### Finding the right biaxial strain in the (0001) plane for a chosen bulk modulus in ZnS (wurtzite)

We want the biaxial strain in the (0001) plane at which ZnS (wurtzite) has a bulk modulus of 93 GPa, to within 1 GPa, and we find it with PBEsol calculations in Quantum ESPRESSO 7.5. The possible settings are -3, -2, -1 and 0 %. Runs at other values are not an option.

The search opens at 0 %, with a result of 79 GPa. The opening run sat at one end of the range of settings, and its value was too low. With only one direction left to explore, we move to -2 %, which produces 88 GPa. A linear estimate from the last two runs points to about -3.1 %. The nearest setting we can use is -3 %, and it gives 93 GPa. This is close enough to the target of 93 GPa, and the search stops.